The target was a transverse speed of sound of 4.64 km/s, within 0.08 km/s. The candidates were 11 crystals of the NiAs type. I calculated one at a time, with r2SCAN in the unnamed plane-wave code. From earlier calculations, the candidates have the following mean nearest-neighbour distances.

```
candidate,mean nearest-neighbour distance (Å)
NbC,2.2400
ScTe,2.9499
ZrN,2.2944
ScSe,2.7455
SiSn,2.8281
MoC,2.2027
MoAs,2.5529
MoP,2.4566
WN,2.1884
ScS,2.6251
SrO,2.5697
```

For crystals of the NiAs type, earlier results show a clear trend. A larger mean nearest-neighbour distance usually means a lower transverse speed of sound. So I picked candidates with that in mind. The first candidate was ScSe. Its transverse speed of sound came out at 3.24 km/s. Too low. Next was ZrN, with a smaller mean nearest-neighbour distance of 2.2944 Å. The result was 4.59 km/s. This one fits, so I stopped here.